**A target volume per atom among crystals that contain carbon**

The candidates are 14 crystals that contain carbon. The goal is a volume per atom of 25.79 Å³, within 0.40 Å³. Each candidate is calculated separately with PET-MAD-S 1.6+D3(BJ) in UPET 0.3.1. For all candidates, the mean atomic mass is known in advance. It is listed in the following table.

```
candidate          structure  mean atomic mass (u)
TiSi3C4                 P3m1                  22.5
Si3GeC4                   Cm                  25.6
Zr4As4C               I4/mmm                  75.2
C5Cl4                 P2_1/c                  22.4
MgAl2C2                P-3m1                  20.5
CN                      Pnnm                  13.0
Si3PbC4                 P3m1                  42.4
TiC              zinc blende                  29.9
CuH4C5SN3               P2_1                  14.4
Al2CS                   P3m1                  24.5
GeC                 wurtzite                  42.3
SnH22C16Br6N2F2          P-1                  17.9
Li3LaSeC                P3m1                  41.8
Ca4CCl4               I4/mmm                  34.9
```

Among crystals that contain carbon, a higher mean atomic mass mostly goes with a larger volume per atom. The search uses this to choose the next candidate.

1. CN is calculated first. It gives 6.14 Å³.
2. Since the value is too low, the next crystal needs a higher mean atomic mass. Zr4As4C has a mean atomic mass of 75.2 u. Its calculated value is 25.89 Å³.

Zr4As4C gives 25.89 Å³. This meets the target of 25.79 Å³. The search took two runs.